This search looks for a gap between filled and empty levels of 0.436 eV, within 0.030 eV, among 10 nitrogen-doped crystals that contain oxygen. Each candidate is calculated in turn, using PBEsol in the unnamed plane-wave code. Earlier calculations give the change in volume per atom of every candidate. The values are listed below.

| candidate | crystal structure | defect | change in volume (%) |
|---|---|---|---|
| Ca2GeO4 | P2_1/c | N-doped, cell of 28 atoms | 0.8 |
| HfTiO4 | P2_1/m | N-doped, cell of 48 atoms | 0.3 |
| Sr2ZrHfO6 | I4/m | N-doped, cell of 40 atoms | 0.5 |
| SiO2 | P3_221 | N-doped, cell of 27 atoms | 0.7 |
| Mg3Zn2HgO6 | C2 | N-doped, cell of 36 atoms | 0.3 |
| ZnSe2O5 | Pbcn | N-doped, cell of 32 atoms | 0.2 |
| ScInCu2O4 | C2/m | N-doped, −0.75% biaxial strain in the (001) plane, cell of 32 atoms | 0.2 |
| Sc2AlGaO6 | Cm | N-doped, cell of 40 atoms | 0.6 |
| ScIn2Cu3O6 | C2/m | N-doped, cell of 36 atoms | 0.1 |
| HfO2 | Pbca | N-doped, cell of 48 atoms | 0.3 |

For nitrogen-doped crystals that contain oxygen, earlier results link the two properties. Those with a larger change in volume per atom mostly have a larger gap between filled and empty levels. The next candidate is chosen on this basis.

First we calculate N-doped Mg3Zn2HgO6. The gap between filled and empty levels is 0.226 eV. This falls short. The next candidate, N-doped Sr2ZrHfO6, has a larger change in volume per atom of 0.5 %. Its result is 0.000 eV. The result for N-doped Sr2ZrHfO6 moved away from the target, against the rule of thumb. So change in volume per atom is not all that counts. The search goes on. We are below the target, so we look for a larger change in volume per atom. The choice falls on N-doped Ca2GeO4, with 0.8 %, which gives 0.446 eV. This crystal is the match. The search took three runs.